The aim is to establish, by PBEsol calculations in VASP, the biaxial strain in the (0001) plane at which the strain normal to the plane of AlInO3 (R3c) equals -1.479 % to within 0.100 %. For this study, calculations are possible at -2, -1, +1 and +2 % and at no other setting.

A first calculation at +1 % yields -0.722 %.

Because a crystal that is stretched in a plane usually gets thinner across it, a value that is too high points towards +2 %. That setting is run next and yields -1.421 %.

That is close enough to the target, and the search stops at this point.